The task is to identify, from 12 crystals of space group R-3m, a crystal whose maximum instantaneous d-shell moment equals 1.687 μB within 0.040 μB. I proceed candidate by candidate, calculating the maximum instantaneous d-shell moment with PBEsol+DMFT in w2dynamics 1.1.5 on the bands of Quantum ESPRESSO 7.5. The crystal structures used here had previously been relaxed with r2SCAN. DMFT describes the paramagnet at 600 K. The following table summarises the maximum lasting d-shell moment of each candidate, taken from calculations carried out earlier.

| candidate | max. lasting moment of a d shell (μB) |
|---|---|
| FeCoRuGe | 2.704 |
| VGaS2 | 0.387 |
| Ti2Co3Pt3 | 0.492 |
| MgPd4O8 | 1.691 |
| NiIr | 0.169 |
| Ta2Al3Ni | 0.057 |
| TaNiSi4 | 0.015 |
| VGaSe2 | 0.540 |
| Ta2W4Mo | 0.076 |
| NbVC2 | 0.162 |
| AlGaRh2 | 0.057 |
| MoB2 | 0.080 |

To choose among the candidates, I rely on a trend seen in earlier results for crystals of space group R-3m: where the maximum lasting d-shell moment is larger, the maximum instantaneous d-shell moment is mostly larger as well. I began with VGaS2, for which the maximum instantaneous d-shell moment comes out as 1.885 μB. This is too high, so I turned to a crystal with a smaller maximum lasting d-shell moment: MoB2, whose maximum lasting d-shell moment is 0.080 μB. It gives 1.720 μB. That matches the target of 1.687 μB, and the search among the crystals is complete.